We require the strain along [001] under uniaxial stress that brings the transverse strain of V2NiO6 (P-1) to -0.30 % (tolerance 0.05 %). Runs were made with the unnamed code at the PBEsol level. Calculations can only be run at the following settings: -2, -1, +1 and +2 %.

At -2 % the result is 0.54 %. Because a crystal that is stretched in one direction usually shrinks across it, a value that is too high points towards +1 %. That setting is run next and yields -0.27 %. That is close enough to the target, and the search stops at this point.